**Setting the uniaxial stress of Hf3Ti2N5 (R-3m) by varying the strain along [11-20] under uniaxial stress**

This part of the report searches for the strain along [11-20] under uniaxial stress that gives Hf3Ti2N5 (R-3m) a uniaxial stress of 2.83 GPa, within 0.40 GPa, based on calculations with PBE in the unnamed code. Only the settings -1, -0.5, +0.5 and +1 % were available for the runs.

Starting at +0.5 %, the calculation returns 1.85 GPa. Physics gives a clear hint here: more stretching needs more tensile stress. With the value too low, the next setting to try was +1 %, and it produced 3.64 GPa. Neither +0.5 % nor +1 % meets the tolerance, although the target of 2.83 GPa lies between their results and the two settings are neighbours. The closest result is 3.64 GPa, from +1 %. Drawing a straight line between both results gives about +0.77 % for the target.